The task is to find the biaxial strain in the (001) plane at which KSbS2 (C2/c) has an effective hole mass of 1.249 mₑ, within 0.010 mₑ. I use PBE in VASP 6.6.1 for the calculations. You can choose among -0.75, 0, +0.75 and +1.5 %, since these are the settings at which runs can be done.

The first calculation is at +1.5 %. It gives 1.322 mₑ. Too high on the first run, at a setting that cannot be pushed further: so the remaining candidates all lie on one side. The next run uses +0.75 % and gives 1.245 mₑ. At +0.75 % I get 1.245 mₑ, which meets the target of 1.249 mₑ. The search took two runs. Exactly 1.249 mₑ would lie at about +0.789 %, interpolating between the runs.